# Search over thickness of a film with (110) faces for the mean nearest-neighbour distance of FeCo (CsCl type)

Calculations with EAM in LAMMPS determine the thickness of a film with (110) faces at which the mean nearest-neighbour distance of FeCo (CsCl type) comes to 2.4332 Å, within 0.0004 Å. The available settings are limited to 6, 8, 9.9 and 11.9 Å.

The run at 8 Å comes first and gives 2.4322 Å. The first value falls short of the target. A run at 9.9 Å is needed to show the direction and yields 2.4333 Å. The target of 2.4332 Å is met within the tolerance, and the search is complete.